At which strain along [0001] under uniaxial stress does the volume per atom of InAg (P3m1) reach 21.91 Å³, within 0.02 Å³? Calculations with PET-OMat-S in UPET 0.3.1 can answer this. Runs were possible at a fixed set of settings only. These were -0.8, 0, +0.8 and +1.6 %.

We start at 0 %. The result is 21.82 Å³. The search tries +1.6 % next and gets 22.02 Å³. The reason for this choice is simple. The value was too low, and stretching a crystal usually gives it more volume. Fitting a straight line to the last two runs gives about +0.72 %. So the next run is at +0.8 %. It gives 21.91 Å³. That meets the target of 21.91 Å³, so the search is over.